**Finding a crystal with the wanted band gap among crystals that contain zinc**

The aim is to find, among 13 crystals that contain zinc, one whose band gap is 2.738 eV to within 0.100 eV. Each candidate is calculated in turn with r2SCAN+D4, using VASP. All calculations start from structures relaxed with r2SCAN. The table below lists the mean atomic mass of each candidate, which is already known.

```
candidate,mean atomic mass (u)
Ca5ZnO6 (P-6m2),30
Zn2SeS (P3m1),60
ZnCd3Se4 (P2_1),90
MgZnSe2 (R3m),62
ZnS (zinc blende),49
ZnCdO2 (I4_1/amd),52
Zn2CdHg3Te3S3 (Cm),110
ZnCd3HgTe4Se (C222),119
Zn2SeS (Pm),60
ZnCd2Hg3Te3S3 (Cm),114
Zn3Cd3Te4S2 (Pm),92
Zn6Bi3As (R-3m),109
Zn2C (P4_2/mnm),48
```

Earlier results for crystals that contain zinc show that those with a higher mean atomic mass mostly have a smaller band gap, which helps choose where to look next. Our first calculation is for Zn2SeS (P3m1) and gives 2.014 eV. Too low a value calls for a lower mean atomic mass. The candidate Zn2C, with 48 u, is calculated next and gives 0.000 eV. The step to Zn2C went against expectations and away from the target. The mean atomic mass alone does not decide the outcome, and we continue from here. To raise the value, Ca5ZnO6 is calculated (mean atomic mass 30 u, lower): 2.749 eV. So this is the one, and no further candidates need checking.